What strain along [0001] under uniaxial stress gives CrSi2 (P6_422) the density we are after

The question was at which strain along [0001] under uniaxial stress the density of CrSi2 (P6_422) reaches 5.233 g/cm³, to within 0.007 g/cm³. I've tried to answer it with PBEsol calculations in VASP. I should mention that I'm limited to -2.4, -1.2, 0, +1.2 and +2.4 %, and runs at any other setting aren't possible.

To begin with I did a run at +2.4 % and got 5.096 g/cm³. Because stretching a crystal usually lowers its density, a value that is too low tells you which side of the range to search. I therefore went to 0 % and got 5.166 g/cm³.

A linear estimate from the last two points puts the target at roughly -2.3 %, so the next run was at -2.4 %, the closest available setting, giving 5.235 g/cm³. That falls within the tolerance, so no further runs were needed.